Goal: find, among 10 films that contain sulfur, one with an ionisation energy of 5.89 eV (±0.06 eV). Each candidate is calculated in turn with HSE06@PBE in GPAW. All structures had been relaxed with PBEsol before these runs.

Here are the candidates with their band gap, taken from earlier calculations:

```
candidate          crystal structure                    film  band gap (eV)
CdBiS2Cl(001)                   Pnma                  12.5 Å           1.89
InTlS2(11-20)                   R-3m                   3.8 Å           2.54
Cs2RbKS6(010)                     Cm                   7.6 Å           2.75
ZnCdSeS(11-20)                  P3m1                   8.0 Å           2.79
Zn3Se2S(100)                  Cmc2_1                  17.6 Å           3.02
BaZrS3(001)                     Pnma                   3.5 Å           1.90
Li2In2TeS3(11-20)                  –  8 Å, Te at the surface           2.80
Ge4Te2SeS(010)                    Cm                  10.0 Å           0.99
ZrS2(001)                     P2_1/c                  15.6 Å           1.93
Zn2TeS(11-20)                   P3m1                   6.1 Å           2.96
```

The choice uses a trend from earlier results for films that contain sulfur: where the band gap is larger, the ionisation energy is mostly higher too.

I started with InTlS2(11-20). Its ionisation energy comes out as 6.40 eV.

Since the value is too high, the next candidate is ZrS2(001), whose band gap is smaller (1.93 eV). Result: 5.92 eV.

So this one matches 5.89 eV, and the search ends here.